# Search for a target degree of spin polarisation near the Fermi level among crystals with the Heusler structure

The search seeks, among 11 crystals with the Heusler structure, one with a degree of spin polarisation near the Fermi level of 49 % to within 3 %, calculating each candidate in turn with LDA in CP2K. Before these calculations, the structures were relaxed with PBEsol. The candidates, with their known mean atomic mass:

```
candidate  mean atomic mass (u)
MnNi2Sn                    72.8
CrGaCo2                    59.9
AlFeCo2                    50.2
GaFeCo2                    60.9
MnAlCo2                    49.9
TiCo2Sn                    71.1
AlFe2Sn                    64.3
VCo2Sn                     71.9
MnCo2Si                    50.2
MnNi2Ge                    61.2
CrAlCo2                    49.2
```

In earlier results for crystals with the Heusler structure, those with a higher mean atomic mass mostly showed a lower degree of spin polarisation near the Fermi level. Candidates are chosen with this in mind.

The first calculation, of CrGaCo2, yields 92 %. Too high, so the search turns to a higher mean atomic mass, choosing VCo2Sn (71.9 u), which gives 47 %. This meets the target of 49 % within the tolerance, so the crystal is the one looked for.